This search looks for the biaxial strain in the (111) plane at which the band gap of ZnSe (zinc blende) equals 0.97 eV, to within 0.02 eV. All runs are done with PBE in Elk 10.4.9. Runs can only be done at -1, 0, +1 and +2 %.

A first run at 0 % gives 1.14 eV. This is above the target, and one run cannot tell which way to move. A second run at +2 % gives 0.94 eV. The results at 0 % and +2 % bracket the target. The next run is at +1 %, in between, and gives 1.03 eV. Both +1 % and +2 % fall outside the tolerance, although the target of 0.97 eV lies between their results. They are neighbours, so no setting remains between them. The nearest result is that of +2 %, 0.94 eV. A straight line through the two results meets the target near +1.7 %.